The aim is to find the pressure at which the mean nearest-neighbour distance of TaNbC2 (R-3m) reaches 2.2165 Å, within 0.0006 Å. Calculations with r2SCAN in the unnamed code are used to answer this. Runs can be performed at 0, 1.5, 3 and 6 GPa, and at no settings in between.

The first run, at 0 GPa, gives 2.2292 Å. At this point the result is too high. It is known that pressure usually brings the atoms closer together. This points the search toward 1.5 GPa, where the value is 2.2259 Å. A straight line through the last two runs reaches the target at about 5.8 GPa. The nearest available setting is 6 GPa, which gives 2.2164 Å. This is within the tolerance of the target, so the search ends here.